The task is to find, among 8 crystals that contain platinum, a crystal whose density is 3.729 g/cm³ within 0.500 g/cm³. We use r2SCAN in the unnamed code and calculate one candidate after the other. Each candidate comes with a known mean atomic mass, shown in this table.

```
candidate	structure	mean atomic mass (u)
CrPt4	I4/m	166.5
Ca2LiPt	R3m	70.5
Pt2Ge	P-62m	154.3
PdPtSi	I-4m2	109.9
PtIrSiGe	Pm	122.0
Rb2PtCl6	Fm-3m	64.3
AlPt	CsCl type	111.0
LaPtBi	half-Heusler	181.0
```

Earlier results for crystals that contain platinum show that those with a higher mean atomic mass mostly have a higher density. We use this to guide the choice.

Our first run is for PdPtSi, which gives 11.888 g/cm³. Too high. Next is Rb2PtCl6, whose mean atomic mass is lower, at 64.3 u. Its result is 3.858 g/cm³. That meets the target of 3.729 g/cm³ within the tolerance, so this is the crystal we wanted.